The aim is to find the shear strain between [001] and [100] at which TiTaC2 (Pmmn) has a maximum zone-centre phonon frequency without LO shift of 680.89 cm⁻¹, to within 2.00 cm⁻¹. Calculations were performed with r2SCAN using the unnamed code. The search is restricted to the computed settings, namely 0, +1.5, +3 and +4.5 %.

A first calculation at 0 % gives 672.03 cm⁻¹.

A value that is too low at the outermost setting leaves only one direction open. This was the outcome of the first run, and the search continued with +1.5 %, which gave 679.65 cm⁻¹. The search therefore ends, having required two runs in total.